The task is to find, among 13 films that contain aluminium, one with an ionisation energy of 6.58 eV within 0.10 eV. Candidates are calculated one after another using r2SCAN in VASP. Each crystal structure was first relaxed with PBEsol, and the calculations were then performed on the relaxed structures.

The table below lists the band gap of every candidate, taken from earlier calculations.

\begin{tabular}{lrrr}
\hline
candidate & crystal structure & film & band gap (eV) \\
\hline
Al5As2P3(11-20) & R3m & 3.9 Å & 2.443 \\
AlBAsN(11-20) & R3m & 9.8 Å & 1.015 \\
Al2GaAs3(100) & I-4m2 & 6.0 Å & 0.502 \\
Sc3Al2N5(110) & C2/m & 11.6 Å & 0.881 \\
Al2GaIn3As3P3(010) & Cm & 6.1 Å & 0.708 \\
Al3In2B5N10(11-20) & – & 7 Å, In at the surface & 0.930 \\
Al4GaSb5(100) & Imm2 & 8.7 Å & 0.901 \\
Al4AsP3(11-20) & R3m & 9.8 Å & 1.189 \\
YScAlN3(11-20) & P3m1 & 9.5 Å & 1.324 \\
AlPO4(001) & P2\_1 & 4.5 Å & 6.396 \\
AlInSbN(11-20) & P3m1 & 3.9 Å & 1.874 \\
AlAs(110) & – & 8 Å, As at the surface & 1.432 \\
Al6Sb3AsP2(010) & Cm & 18.6 Å & 0.637 \\
\hline
\end{tabular}

For films that contain aluminium, previous calculations suggest that the band gap and the ionisation energy tend to rise together. We choose the next candidate on that basis.

The search begins with YScAlN3(11-20), for which the result is 3.24 eV. The value lies below the target, and the next choice is therefore AlPO4(001), with a larger band gap of 6.396 eV. Its result is 8.71 eV. The result is above the target, so we move to a crystal with a smaller band gap. We choose Al5As2P3(11-20) (2.443 eV), which gives 6.13 eV. Over three runs, no crystal matched. Taking the results and the search rule together, the band gap of the crystal sought ought to lie between 2.443 eV and 6.396 eV. No candidate left untried has a value in that range, so the search ends here. The best result was 6.13 eV, for Al5As2P3(11-20).